TiNbGe2 (Cmmm): determination of the biaxial strain in the (001) plane required for a specified Fermi velocity

At what biaxial strain in the (001) plane does TiNbGe2 (Cmmm) have a Fermi velocity of 4.13 ×10⁵ m/s, within 0.01 ×10⁵ m/s? This is determined by calculation, using PBE in Elk 10.4.9. All structures were first relaxed at the r2SCAN level. Runs are limited to -1.5, -1, -0.5 and 0 %, and no intermediate settings are available.

The initial run was made at 0 % and gave 4.09 ×10⁵ m/s. The initial run was made at a limit of the range, and its value is below the target. With only one side left to explore, the next run is -0.5 %. The result is 4.12 ×10⁵ m/s. That lies within tolerance, and no further runs are needed.